Using PBE in VASP, we will search for the biaxial strain in the (010) plane at which the strain normal to the plane of Sr2MgB2O6 (C2/m) comes to -0.32 %, allowing a deviation of 0.06 %. Keep in mind that runs can only be done at the following settings: -1.5, -0.75, +0.75 and +1.5 %.

At +1.5 %, the first run comes out at -0.58 %. So far the value is too low. Since a crystal that is stretched in a plane usually gets thinner across it, the next setting should lie on the side this points to, so we try -0.75 %. It gives 0.33 %. A straight line through the last two runs reaches the target at about +0.86 %. The nearest available setting is +0.75 %, which gives -0.29 %. That is within the tolerance of the target, so the search is finished.